Finding the biaxial strain in the (001) plane for a target Fermi velocity in TiMo (Cmmm)

Calculations with PBE in FLEUR are used to find a suitable biaxial strain in the (001) plane for TiMo (Cmmm). The target is a Fermi velocity of 5.11 ×10⁵ m/s. The tolerance is 0.02 ×10⁵ m/s. The calculations start from structures that had already been relaxed with LDA. Only the settings -1.5, -0.75, 0, +0.75 and +1.5 % are available for runs.

The starting setting is 0 %. The calculated value there is 4.96 ×10⁵ m/s. The first value falls short of the target. To find the direction, a second run is made at −0.75 %. Its result is 4.87 ×10⁵ m/s.

A straight line through the last two runs reaches the target at about +1.25 %. The nearest available setting is +1.5 %. The run at +1.5 % gives 5.10 ×10⁵ m/s. This value lies within the tolerance. The search is complete after three runs.